### Selecting among single layers by minimum direct gap

Goal: a minimum direct gap of 1.274 eV, within 0.030 eV, among 8 single layers. Candidates are run singly with PBE+D3(BJ) in SIESTA. The candidates and their mean nearest-neighbour distances, from earlier calculations:

```json
[
  {"candidate": "SnS2", "mean nearest-neighbour distance (Å)": 2.61},
  {"candidate": "BiSb3Te6", "mean nearest-neighbour distance (Å)": 3.05},
  {"candidate": "Bi3SbSe6", "mean nearest-neighbour distance (Å)": 2.89},
  {"candidate": "MgSnBr6", "mean nearest-neighbour distance (Å)": 2.67},
  {"candidate": "SnO2", "mean nearest-neighbour distance (Å)": 2.14},
  {"candidate": "ZnSnBr6", "mean nearest-neighbour distance (Å)": 2.64},
  {"candidate": "SnSe2", "mean nearest-neighbour distance (Å)": 2.76},
  {"candidate": "Sn3Se5S", "mean nearest-neighbour distance (Å)": 2.70}
]
```

Among single layers, a larger mean nearest-neighbour distance has mostly gone with a smaller minimum direct gap in earlier results. The search uses this to choose candidates. Candidate one, SnSe2, yields 1.145 eV. To raise the value, Sn3Se5S (mean nearest-neighbour distance 2.70 Å, so smaller) is tried: 1.224 eV. A straight line through the last two results puts the target at a mean nearest-neighbour distance of about 2.66 Å. Closest among those left is MgSnBr6 (2.67 Å), which gives 1.907 eV. The results and the guiding rule place the required mean nearest-neighbour distance between 2.67 Å and 2.70 Å, for a target of 1.274 eV. No remaining candidate has a mean nearest-neighbour distance in that range, so the search ends here. The nearest value obtained was 1.224 eV, for Sn3Se5S.